The search described here concerns the pressure at which the lattice parameter a of Li2HfPbSe4 (Pmm2) attains 3.86 Å, allowing a deviation of 0.01 Å. It relies on calculations with PBEsol, run in VASP 6.6.1. The set of permitted settings comprises 0, 1, 2 and 3 GPa and nothing beyond these.

An initial calculation at 0 GPa yields 3.89 Å. The result so far is too high. The relation that pressure usually shortens the lattice parameters determines the side on which the search continues, and the calculation at 2 GPa yields 3.84 Å. According to a linear estimate from the last two runs, the target lies at about 1.2 GPa. The calculation is carried out at 1 GPa, the nearest available setting, and produces 3.86 Å. This value lies within the tolerance, and the search concludes.